A screen of crystals of space group I4/mmm by Debye temperature

The target is a Debye temperature of 428 K, within 20 K. There are 12 crystals of space group I4/mmm to choose from. Candidates are calculated one by one, using PBEsol in VASP. We start from known values. Earlier calculations give the mean nearest-neighbour distance of all candidates, listed here.

```
candidate    mean nearest-neighbour distance (Å)
ZrTa2C3                                     2.23
TiAl3                                       2.70
Cs2SnBr2Cl4                                 2.77
HfNi2Si2                                    2.37
CaPd2P2                                     2.47
CaPd2As2                                    2.64
Bi2TeO2                                     2.55
LaRh2Si2                                    2.55
Ca2Sb                                       3.17
Ca2As                                       2.98
Ba2HfSe2S2                                  2.72
Ca2Bi                                       3.23
```

Earlier results for crystals of space group I4/mmm show a trend. Those with a larger mean nearest-neighbour distance mostly have a lower Debye temperature. This guides the choice.

Start with Ca2Bi. The calculation gives 226 K. The value falls short. So the search moves to a smaller mean nearest-neighbour distance. Next is Cs2SnBr2Cl4, with 2.77 Å. It yields 131 K. The result for Cs2SnBr2Cl4 moved away from the target. This goes against the rule of thumb. So the mean nearest-neighbour distance is not all that counts. The search goes on. With the result below the target, we continue with ZrTa2C3, whose mean nearest-neighbour distance is smaller at 2.23 Å. It gives 620 K. The last two results define a straight line. That line meets the target at a mean nearest-neighbour distance near 2.44 Å. So CaPd2P2 is next, at 2.47 Å. It yields 376 K. A linear estimate from the last two results gives a mean nearest-neighbour distance of about 2.42 Å. HfNi2Si2 is nearest among those left. Its mean nearest-neighbour distance is 2.37 Å, and it gives 439 K. The search ends here. This crystal is the one sought.